Which of 10 crystals that contain bismuth has a band gap of 1.560 eV, within 0.060 eV? Candidates were calculated one at a time with revPBE in FLEUR. These calculations used structures relaxed previously with PBE.

The table below lists the known mean atomic mass of each candidate.

\begin{tabular}{lrr}
\hline
candidate & structure & mean atomic mass (u) \\
\hline
K2TaBiO6 & Fm-3m & 56.41 \\
Cs2K2Ag2BiSb & Pm & 111.31 \\
Zr3Mo3Bi2 & R32 & 122.44 \\
TlBiTe2 & R-3m & 167.14 \\
La2FeBiO6 & R-3 & 63.86 \\
InAg9Bi2 & P-6m2 & 125.30 \\
KHf2BiO6 & P4/mmm & 70.11 \\
DyPtBi & half-Heusler & 188.85 \\
Sc2AlBi3 & P-6m2 & 123.97 \\
NbBiTe2 & P-3m1 & 139.27 \\
\hline
\end{tabular}

Previous results for crystals that contain bismuth indicated that the band gap mostly fell as the mean atomic mass rose, those with a higher mean atomic mass having a smaller band gap. The search followed this.

First, DyPtBi was calculated: 0.000 eV.

Too low, so the search moved to a lower mean atomic mass, choosing Cs2K2Ag2BiSb at 111.31 u. It gave 1.018 eV.

By a straight line through the last two points, the target lay at a mean atomic mass of about 70.03 u. Among the remaining candidates KHf2BiO6 was nearest (70.11 u) and gave 2.148 eV.

No untried candidate was found with a mean atomic mass between 70.11 u and 111.31 u, the range in which the results and the search rule placed the wanted crystal. The nearest value recorded was 1.018 eV, for Cs2K2Ag2BiSb. The search was closed at that point.